### Search over number of layers for a target ionisation energy of GaSe (P-6m2)

We search for the number of layers that brings the ionisation energy of GaSe (P-6m2) to 5.45 eV ± 0.03 eV, using PBE+D3(BJ) in GPAW. Only 1, 2, 3 and 4 layers can be used as settings for the runs.

At 3 layers, the first calculation yields 5.31 eV. The value is too low, but a single point gives no direction. At 2 layers the result is 5.46 eV. This is within the tolerance, so the search ends after two runs.